### Biaxial strain in the (001) plane as a control parameter for the maximum zone-centre phonon frequency without LO shift of CsPbCl3 (cubic perovskite)

This protocol describes a search for the biaxial strain in the (001) plane at which the maximum zone-centre phonon frequency without LO shift of CsPbCl3 (cubic perovskite) equals 175 cm⁻¹ within 3 cm⁻¹. All runs use PBEsol in VASP 6.6.1. Keep in mind that calculations are possible at -3, -2, -1 and 0 % and at no other settings.

We start at 0 % and obtain 139 cm⁻¹. We started at the edge of the range of settings, and the value obtained there falls short of the target. This leaves only one side open. The second step therefore takes −1 %, and the calculation returns 156 cm⁻¹.

A straight line through the two latest points gives about −2.1 %. We run the nearest available setting, −2 %, and get 174 cm⁻¹. The target is reached within the tolerance after three runs, and the search is complete.